For TiV3Mo8 (P-4m2), the share of V replaced by Hf is varied until the lattice parameter a is within 0.01 Å of 5.24 Å. The runs use PET-OMat-S in UPET 0.3.1. The available settings are limited to 0, 33.3, 66.7 and 100 %.

Starting at 0 %, the result is 5.18 Å.

Starting from an extreme setting gave a value that is too low. That leaves settings on one side only, and the next run, with 33.3 %, gives 5.24 Å. With this result the target of 5.24 Å is met within the tolerance, after two runs in total.